For LaTaO4 (Cmc2_1), the biaxial strain in the (001) plane is varied until the mean nearest-neighbour distance is 2.039 Å within 0.001 Å. Each run is a PBEsol calculation in Quantum ESPRESSO. We can run at 0, +1.2, +2.4 and +3.6 %, nothing in between.

A first calculation at 0 % yields 2.020 Å. Stretching a crystal usually moves its atoms apart. With the current value too low, that points to +2.4 %, which gives 2.034 Å.

Drawing a straight line through the last two results puts the target near +3.3 %. Next run at +3.6 %, the nearest available, gives 2.040 Å. Target reached within the tolerance after three runs, so no further runs are needed.